Our task is to find, among 13 crystals of three elements, a crystal whose mean nearest-neighbour distance equals 2.4599 Å within 0.0300 Å. Calculations with MACE-MPA-0+D3(BJ) in MACE 0.3.16 are carried out for one candidate at a time. The known values of the mean atomic mass for the candidates are given in the following table.

| candidate | structure | mean atomic mass (u) |
|---|---|---|
| W4Te3Se5 | Cm | 126.08 |
| ZnGa2S4 | I-42m | 47.58 |
| TaNb2P3 | Cm | 76.61 |
| Al3Sb2As | P3m1 | 66.56 |
| GaInS2 | P-3m1 | 62.17 |
| Ga3InN4 | Cm | 47.50 |
| NaMo3Se3 | P6_3/m | 78.25 |
| KLiO2 | P6_3/mmc | 19.51 |
| Mg7ZnO8 | P2/m | 22.72 |
| GeC2O6 | C222 | 21.41 |
| GaInO3 | R-3 | 46.51 |
| NbSbO4 | Pmn2_1 | 46.44 |
| Ga3AsP2 | I-4m2 | 57.67 |

Earlier results for crystals of three elements show that those with a higher mean atomic mass mostly have a larger mean nearest-neighbour distance as well. This guides the choice of the next candidate.

For GeC2O6, the first candidate, the mean nearest-neighbour distance is found to be 1.4233 Å. This is too low, so a crystal with a higher mean atomic mass is taken next: W4Te3Se5, with a mean atomic mass of 126.08 u. It gives 2.5808 Å. The result exceeds the target. We therefore turn to NaMo3Se3, whose mean atomic mass is lower at 78.25 u, and obtain 2.6965 Å. Contrary to the guide, the value for NaMo3Se3 departs from the target. The mean atomic mass does not account for everything, and the search is continued. As the result is too high, we proceed to Ga3AsP2, whose mean atomic mass of 57.67 u is lower. The calculation gives 2.3817 Å. The last two results suggest, on a straight line, a mean atomic mass of about 62.78 u. We therefore calculate GaInS2, whose mean atomic mass of 62.17 u is the closest remaining, and obtain 2.4495 Å. The value is within the tolerance of the target, and this crystal is the one sought.